Among 12 crystals of space group C2/m, we looked for a crystal with a density of 11.2 g/cm³, within 0.3 g/cm³. Each candidate was calculated separately with CHGNet 0.3.0 in the chgnet package.

The table below gives the mean atomic mass of every candidate, which was known beforehand.

```
candidate  mean atomic mass (u)
TiO2                       26.6
ZnSiO3                     28.3
HfSi3O8                    32.6
Ag                        107.9
WAs2                      111.2
ZrTi2NbO8                  34.0
Hf3SiO8                    57.6
Zr3SiO8                    35.8
NiCu                       61.1
Ti3SiO8                    25.0
TaNbN2                     75.5
Rb4PdPtC4                  69.1
```

We used a trend seen in earlier results for crystals of space group C2/m: a higher mean atomic mass mostly went with a higher density. We started with Hf3SiO8, which gave 8.4 g/cm³. The value fell short of the target, so the search turned to a crystal with a higher mean atomic mass, TaNbN2 at 75.5 u. The result was 11.4 g/cm³. With this result close enough to 11.2 g/cm³, the search among the crystals was complete.